### Finding the strain along [001] under uniaxial stress that gives FeNi (P4/mmm) a chosen density

This search looks for the strain along [001] under uniaxial stress at which the density of FeNi (P4/mmm) equals 8.439 g/cm³, to within 0.004 g/cm³. All runs are done with PBE in the unnamed code. The search is limited to the settings -1.5, -0.75, 0, +0.75 and +1.5 %, since runs are possible there and nowhere else.

A first run at 0 % gives 8.397 g/cm³. So far the result is too low. It is known that stretching a crystal usually lowers its density. This points to -0.75 % as the next setting, which gives 8.419 g/cm³.

Drawing a straight line through the last two results puts the target near -1.43 %. The next run is at -1.5 %, the nearest setting available, and gives 8.441 g/cm³. This result is close enough to the target, so no further run is needed.